## Progress on finding the strain along [1-100] under uniaxial stress that gives VAsBr (P3m1) the wanted maximum atomic spin moment

We have been determining, by calculation with PBE+D3(BJ) in VASP, which strain along [1-100] under uniaxial stress gives VAsBr (P3m1) a maximum atomic spin moment of 0.622 μB to within 0.005 μB. Our runs are restricted to -2, -1, 0, +1 and +2 %, which means any answer must come from among these points.

At 0 %, the first calculation returned 0.674 μB. Since the value was above the target and one run alone gave no indication of direction, we tried +2 % next and obtained 0.809 μB.

The last two runs, joined by a straight line, point to about -0.8 %. At -1 %, the nearest setting we could use, the calculation gave 0.638 μB. The last step went in the right direction but not far enough, so we continued further to -2 %, which gave 0.612 μB. With the neighbouring settings -2 % and -1 % bracketing the target of 0.622 μB but neither result within the tolerance, the search concluded without success. Of the two, -2 % came nearest, at 0.612 μB. Linear interpolation between them gives an estimate of about -1.6 %.